For 10 films with (100) faces I look for a band gap of 0.6 eV, allowing 0.1 eV. The band gap is calculated in CP2K 2026.2 with PBEsol, one candidate after another.

I list the mean nearest-neighbour distance of each candidate as found in earlier calculations.

```
candidate       crystal structure                     film  mean nearest-neighbour distance (Å)
ZrTiCoSi2(100)              I-4m2                    3.8 Å                                 2.42
HfO2(100)                P4_2/nmc                    8.9 Å                                 2.03
YSc4N5(100)                  C2/m                    9.3 Å                                 2.09
SnSb(100)                       –  15 Å, Sn at the surface                                 3.07
PtIrGe2(100)               Pmn2_1                    9.1 Å                                 2.47
CsCSN(100)                   Pnma                    8.2 Å                                 1.80
CuPd3(100)                 I4/mmm                    7.6 Å                                 2.65
Pb4TeSe2S(100)               C2/m                   21.3 Å                                 2.93
SnPbTeS(100)                 Pmmn                    4.4 Å                                 2.76
HfSnO4(100)                  Cmmm                   13.5 Å                                 2.03
```

Among films with (100) faces, a larger mean nearest-neighbour distance has mostly gone with a smaller band gap in earlier results. I let this guide which candidate to try.

HfSnO4(100) comes first and gives 1.2 eV. Too high. I therefore pick YSc4N5(100), whose mean nearest-neighbour distance is larger at 2.09 Å, and obtain 0.6 eV. The search is complete after two runs, since this is the crystal sought.